One at a time, 10 crystals of space group Pmm2 are calculated with PBEsol in the unnamed plane-wave code until one has a density of 16.894 g/cm³, within 0.500 g/cm³.

The mean atomic mass of each candidate is already known:

| candidate | mean atomic mass (u) |
|---|---|
| TiAl3 | 32.20 |
| Lu3Si | 138.25 |
| SrRu3 | 97.71 |
| Zr6O11 | 42.55 |
| HfRu3 | 120.42 |
| IrAs | 133.57 |
| CoW3 | 152.61 |
| SrCo3 | 66.10 |
| BaTe | 132.47 |
| BaS | 84.70 |

Among crystals of space group Pmm2, a higher mean atomic mass mostly goes with a higher density, according to earlier results. The search uses this.

The search starts with SrRu3: 9.727 g/cm³.

That is too low, so a crystal with a higher mean atomic mass comes next: CoW3, with 152.61 u. It gives 17.649 g/cm³.

Linear estimate from the last two results: a mean atomic mass of about 147.38 u. Next is Lu3Si, nearest at 138.25 u, giving 10.467 g/cm³.

Of all three runs, the one closest to the goal was that of CoW3, at 17.649 g/cm³. By the results so far and the guiding rule, the crystal sought should have a mean atomic mass between 138.25 u and 152.61 u, yet no candidate still untried lies there, and the search ends.